### Determination of the pressure at which Si2SnO6 (C2) reaches a target lattice parameter a

Target: lattice parameter a of Si2SnO6 (C2) equal to 9.04 Å, tolerance 0.04 Å. Variable: pressure. Method: PET-OMat-S. Program: UPET 0.3.1. Runs are available only at the following settings: 0, 3, 6 and 9 GPa.

The initial calculation at 0 GPa yields 9.32 Å.

The current result is too high. It is known that pressure usually shortens the lattice parameters. Accordingly, 3 GPa is chosen next. Result: 9.04 Å.

This value lies within the tolerance around the target of 9.04 Å, so the search stops here.